Dependence of the mean nearest-neighbour distance of ZnPbSeS (P4/mmm) on the pressure and choice of a working point

The question here is which pressure gives ZnPbSeS (P4/mmm) a mean nearest-neighbour distance of 2.8255 Å, to within 0.0060 Å. Calculations with PBE, run in GPAW, are used to answer it. The possible settings for a run are limited to 0, 2, 4 and 6 GPa, so the answer has to be found among these values.

We begin at 0 GPa, which yields 2.8379 Å. Because pressure usually brings the atoms closer together, a result that is too high tells us which side to search next. The protocol takes 4 GPa and obtains 2.7845 Å. Since the results at 0 GPa and 4 GPa bracket the target, 2 GPa is chosen in between and yields 2.8094 Å. No available setting meets the target. The neighbouring settings 0 GPa and 2 GPa give results on either side of 2.8255 Å, yet both fall outside the tolerance. Of the two, 0 GPa comes closest at 2.8379 Å, and linear interpolation places the target at about 0.9 GPa.